Among 10 crystals of space group Cm, we look for a band gap of 1.7 eV, allowing 0.1 eV. Candidates are calculated one after another with LDA in SIESTA. We used structures previously relaxed at the r2SCAN level. The mean atomic mass is already known for each candidate and is listed below.

| candidate | mean atomic mass (u) |
|---|---|
| Cd2SeS | 84 |
| Ga7Sb4As3 | 86 |
| Al4In2As3P3 | 55 |
| In7Sb4As3 | 108 |
| V2W2B3C | 64 |
| AlGa6InN8 | 42 |
| GaAlN2 | 31 |
| AlGa2InO6 | 38 |
| Al3InS6 | 39 |
| Al7Sb4As3 | 64 |

In earlier results for crystals of space group Cm, candidates with a higher mean atomic mass were mostly those with a smaller band gap. This informs which one we try next. We start with Cd2SeS, which gives 0.7 eV. Since the value falls short, we try Al4In2As3P3, whose mean atomic mass is lower at 55 u. It gives 1.2 eV. The value is too low, and AlGa6InN8, having a lower mean atomic mass of 42 u, is therefore examined. It gives 1.7 eV. The search ends here, since this crystal is the one that matches 1.7 eV.